**Searching among crystals that contain zinc for a wanted minimum direct gap**

The goal is to find which of 8 crystals that contain zinc has a minimum direct gap of 1.456 eV, within 0.090 eV. The minimum direct gap is calculated with PBE in VASP 6.6.1, one candidate at a time. For each candidate, the volume per atom is already known from earlier work. The table shows these values.

| candidate | structure | volume per atom (Å³) |
|---|---|---|
| ZnCdSe2 | Pmn2_1 | 26.61 |
| ZnSiN2 | Pna2_1 | 10.57 |
| BaZnF4 | Cmc2_1 | 15.65 |
| Zn4SnS5 | I-4m2 | 22.48 |
| Mg2ZnCdS4 | P3m1 | 23.06 |
| MgZnSe2 | R3m | 25.24 |
| MgZnO2 | Ama2 | 12.83 |
| ZnSe | wurtzite | 23.62 |

Among crystals that contain zinc, a larger volume per atom mostly goes with a smaller minimum direct gap. This is known from earlier results. It helps us choose the next candidate. For the first run, I chose BaZnF4. Its calculated minimum direct gap is 4.645 eV. The last result is above the target. So I looked for a larger volume per atom. ZnCdSe2 has a volume per atom of 26.61 Å³ and gives 0.694 eV. The last two results define a straight line. On this line, the target lies at a volume per atom of about 24.50 Å³. The next candidate is MgZnSe2, with 25.24 Å³. It gives 1.544 eV. This crystal meets the target. No further candidates need to be checked.